Using VASP with PBEsol, we looked for the share of P replaced by N at which In4AsP3 (P-43m) attains a formation energy of -0.0338 eV/atom, accepting results within 0.0200 eV/atom. Runs are available at 0, 33.3, 66.7 and 100 % and at no other settings.

Beginning at 100 %, we find 0.1099 eV/atom. Because the first run was already at a limit of the range and came out too high, the remaining choices all fall on one side. 33.3 % was next in line and produced -0.0467 eV/atom. The result falls within the tolerance, so this setting is the one we keep. An interpolation between the runs places a value of exactly -0.0338 eV/atom at roughly 38.8 %.